Which of 9 crystals of space group P6_3/mmc has a formation energy of 0.4023 eV/atom, within 0.0700 eV/atom? The formation energy is calculated with r2SCAN in the unnamed plane-wave code, one candidate at a time.

Each candidate's mean nearest-neighbour distance, known from earlier calculations, is shown in the table.

| candidate | mean nearest-neighbour distance (Å) |
|---|---|
| LiTaF3 | 1.868 |
| PaPt3 | 2.840 |
| Mg2SiPb | 2.937 |
| CaCuN | 2.285 |
| Ba2Mn2Bi2O | 2.593 |
| Nb2AlC | 2.355 |
| CuScO2 | 1.895 |
| ReB2 | 1.957 |
| YZnSn | 2.831 |

Earlier results for crystals of space group P6_3/mmc show that those with a larger mean nearest-neighbour distance mostly have a higher formation energy. This guides the choice.

With ReB2 as the starting point, the result is -0.4592 eV/atom. Below target, so the search moves to a larger mean nearest-neighbour distance: Nb2AlC at 2.355 Å gives -0.6290 eV/atom. This time the rule fails: Nb2AlC moves away from the target, so more than mean nearest-neighbour distance is at play. The search proceeds. Since the result falls short of the target, PaPt3 follows, with a larger mean nearest-neighbour distance of 2.840 Å, and yields -1.0922 eV/atom. Contrary to the rule of thumb, PaPt3 takes the result away from the target, showing that mean nearest-neighbour distance is not the whole story. Searching continues. With the value too low, Mg2SiPb is tried next for its larger mean nearest-neighbour distance of 2.937 Å. Result: 0.4205 eV/atom. This is the crystal that was looked for. It meets 0.4023 eV/atom, and the search needed four runs.